The question is which of 11 crystals of space group P6_3/mmc has a mean nearest-neighbour distance of 3.0909 Å, within 0.0400 Å. The mean nearest-neighbour distance is calculated one candidate at a time with PBEsol in GPAW 26.7.0. The following table gives the mean atomic mass of all candidates. These values were available before the search.

```
candidate	mean atomic mass (u)
Na2CdSn	69.27
Pb2Bi	207.79
RbNiCl3	50.10
Hf3Al3C5	61.50
CaCuP	44.87
KLaO2	52.50
AgSiB	48.92
MnCoSn	77.53
Y2In	97.54
CsZnBr3	87.60
CsBr	106.41
```

Earlier results for crystals of space group P6_3/mmc show that those with a higher mean atomic mass mostly have a larger mean nearest-neighbour distance. This trend guides the choice of candidates. The first candidate is Hf3Al3C5. Its mean nearest-neighbour distance comes out as 2.1246 Å. Too low, so we move to a higher mean atomic mass. The candidate is Pb2Bi, at 207.79 u. The calculation yields 3.2713 Å. This is too high. A crystal with a lower mean atomic mass is next: CsBr, with 106.41 u. It gives 3.5271 Å. Against the trend, CsBr gives a result further from the target. The search goes on, with mean atomic mass as a guide but not a rule. To bring the value down, we pick a crystal whose mean atomic mass is lower: Na2CdSn, at 69.27 u. The result is 3.0750 Å. This matches the target of 3.0909 Å within the tolerance. It is the crystal that was sought.